We search 8 crystals of space group I-4m2 for a minimum direct gap of 1.1 eV, within 0.1 eV. Each candidate is calculated in turn with PBE in CP2K.

Earlier calculations provide the volume per atom for all candidates. They are listed here.

```
candidate	volume per atom (Å³)
Hf2SiGeO8	11.36
AlB2N3	7.40
LaTaO4	16.38
ZrHfSi2Se8	25.24
YGeSbS4	23.98
Si3GeSn2	26.04
Hf2SiSnO8	12.05
AlIn2As2P	26.53
```

For crystals of space group I-4m2, a larger volume per atom mostly goes with a smaller minimum direct gap. The choice of candidate follows this.

A first calculation on Hf2SiGeO8 gives 4.6 eV.

The value is above the target, so we pick a larger volume per atom. Si3GeSn2 has 26.04 Å³ and gives 0.2 eV.

A linear estimate from the last two results gives a volume per atom of about 23.04 Å³. The closest remaining candidate is YGeSbS4 (23.98 Å³), which gives 0.3 eV.

The result falls short of the target. We move to LaTaO4, with a smaller volume per atom of 16.38 Å³, and get 3.0 eV.

Result: none found. The search rule and the data collected place the volume per atom of the wanted crystal between 16.38 Å³ and 23.98 Å³. Every candidate not yet tried lies outside this range. The closest value was YGeSbS4's, at 0.3 eV.